Choosing the biaxial strain in the (001) plane at which YScSi2O7 (C2) attains a required band gap

For YScSi2O7 (C2), which biaxial strain in the (001) plane gives a band gap of 4.449 eV, within 0.020 eV? We answer this with calculations in the unnamed code, using PBEsol. Only the settings 0, +1.2, +2.4 and +3.6 % are available for calculation.

The first run, at 0 %, gives 4.750 eV. With the first setting already at the limit of the range and its result too high, every remaining candidate lies on one side. Next in line is +1.2 %, with a result of 4.694 eV. Moving in the same direction, since the last step did not go far enough, we try +2.4 % and obtain 4.590 eV. A straight line through the last two runs reaches the target at about +4.0 %. The nearest available setting is +3.6 %, which gives 4.437 eV. The value lies inside the tolerance, so the search finishes with four runs.

All of the runs set out above are collected in the following table, in the order in which they were made.

| strain (%) | band gap (eV) |
|---|---|
| 0 | 4.750 |
| 1.2 | 4.694 |
| 2.4 | 4.590 |
| 3.6 | 4.437 |